Which of these 13 films with (010) faces that contain molybdenum reaches a work function of 4.49 eV? A miss of up to 0.04 eV is allowed. We compute the work function of one candidate after another, using PBEsol in the unnamed plane-wave code.

Below is the mean nearest-neighbour distance for each candidate. These values come from earlier calculations.

| candidate | crystal structure | film | mean nearest-neighbour distance (Å) |
|---|---|---|---|
| TiCoMo(010) | Ima2 | 11.7 Å | 2.4385 |
| TaMo3N4(010) | C2/m | 5.7 Å | 2.0371 |
| Ta2NbWMo2(010) | Cmm2 | 9.2 Å | 2.7107 |
| TaWMo3(010) | Cm | 8.9 Å | 2.6548 |
| Ta2Mo2AsP3(010) | Cm | 8.3 Å | 2.4412 |
| TiMo3N2(010) | Imm2 | 8.4 Å | 2.0442 |
| MoAs2(010) | C2/m | 9.8 Å | 2.5272 |
| AgMo(010) | P2_1/m | 6.1 Å | 2.5368 |
| HfMoAs4(010) | Cm | 6.7 Å | 2.5349 |
| TaW3Mo(010) | Fmm2 | 4.5 Å | 2.5879 |
| W4Mo(010) | Fmmm | 8.9 Å | 2.6637 |
| TiNi2Pt2Mo(010) | Cm | 8.2 Å | 2.5058 |
| Mn2CrMoAs4(010) | – | 12 Å, Mo at the surface | 2.3674 |

In films with (010) faces that contain molybdenum, mean nearest-neighbour distance and work function mostly move together. Those with a larger mean nearest-neighbour distance tend to have a larger work function. We choose with this in mind. First up is Ta2NbWMo2(010), with a result of 4.72 eV. This is above the target. Next comes TaW3Mo(010), whose mean nearest-neighbour distance is smaller: 2.5879 Å. It gives 4.69 eV. Too high. The next candidate should have a smaller mean nearest-neighbour distance. We take TiNi2Pt2Mo(010) (2.5058 Å), which gives 4.47 eV. This crystal meets the target of 4.49 eV. The search is complete.